Matching the lattice parameter a of W2SO9 (Cmmm) to a target value through the pressure

Calculations with BLYP in SIESTA are used to find the pressure at which W2SO9 (Cmmm) has a lattice parameter a of 7.291 Å, to within 0.010 Å. No settings other than 0, 1.5, 3 and 6 GPa were considered in the runs.

At 3 GPa, the first run yields 7.319 Å. It is known that pressure usually shortens the lattice parameters. As the current value is too high, 6 GPa is run next and gives 7.269 Å. No available setting gives a value within the tolerance. The target of 7.291 Å lies between the results for 3 GPa and 6 GPa, which are neighbours. Of these, 6 GPa is closer, at 7.269 Å, and a linear estimate places the target at about 4.7 GPa.